Finding the thickness of a film with (10-10) faces that gives Ti (hcp) the wanted mean nearest-neighbour distance

Problem: at which thickness of a film with (10-10) faces does the mean nearest-neighbour distance of Ti (hcp) reach 2.800 Å, to within 0.005 Å? We answer this with PBE calculations in VASP. Keep in mind that calculations are available only at 5.1, 7.6, 10.2 and 12.7 Å, so the answer has to be one of these settings.

At 12.7 Å, the first calculation yields 2.842 Å.

Result of the first run, at an extreme setting: too high. Settings on one side are therefore excluded, and 7.6 Å is run next. It gives 2.799 Å.

This meets the target of 2.800 Å within the tolerance, so no further runs are needed.